This search looks among 11 gallium-doped crystals that contain oxygen for a maximum gap near the Fermi level of 5.3 eV within 0.2 eV. Each candidate is calculated in turn with PBEsol in VASP 6.6.1.

Each candidate's change in volume per atom, taken from earlier calculations, appears in the following table.

| candidate | crystal structure | defect | change in volume (%) |
|---|---|---|---|
| LiInSi2O6 | C2/c | Ga-doped, cell of 40 atoms | 1.4 |
| MgZnCdO3 | P2_1/m | Ga-doped, cell of 24 atoms | -0.6 |
| KAlSiO4 | P31c | Ga-doped, cell of 42 atoms | 2.3 |
| ZnO | wurtzite | Ga-doped, cell of 36 atoms | 0.5 |
| MgZn4CdO6 | Pmm2 | Ga-doped, cell of 24 atoms | 0.6 |
| SiO2 | P3_221 | Ga-doped, cell of 27 atoms | 3.2 |
| Si2SnO6 | C2 | Ga-doped, cell of 36 atoms | -0.7 |
| Zr2HfSiO8 | I-4 | Ga-doped, cell of 48 atoms | 0.8 |
| Ge3PbO8 | Immm | Ga-doped, cell of 24 atoms | 1.1 |
| Ti2MnNiO6 | R3 | Ga-doped, cell of 40 atoms | -0.8 |
| PbSO3 | P2_1/m | Ga-doped, cell of 30 atoms | -0.1 |

Among gallium-doped crystals that contain oxygen, a larger change in volume per atom has mostly gone with a larger maximum gap near the Fermi level in earlier results, and the choice here follows this. Starting with Ga-doped PbSO3, the calculation gives 1.6 eV. Too low. Next is Ga-doped KAlSiO4, whose change in volume per atom of 2.3 % is larger, with a result of 4.3 eV. Next, Ga-doped SiO2 is chosen, since its change in volume per atom of 3.2 % lies nearest to the 3.2 % given by a straight line through the last two results. It gives 5.2 eV. Being within the tolerance, this crystal concludes the search.